Runs with PBEsol in Quantum ESPRESSO determine the share of Pt replaced by Au at which Pt (fcc) has a volume per atom of 15.0 Å³, within 0.1 Å³. Only the settings 0, 25, 50, 75 and 100 % are available for this search.

The first run, at 100 %, gives 17.0 Å³. The first result, from a setting at the end of the range, lies above the target. The remaining settings all lie on one side, and the search picks 50 % from them. This run returns 15.9 Å³. A linear estimate from the last two runs puts the target near 9 %. The run at 0 %, the closest setting available, gives 15.0 Å³. This result is close enough to 15.0 Å³, and the search ends after three runs.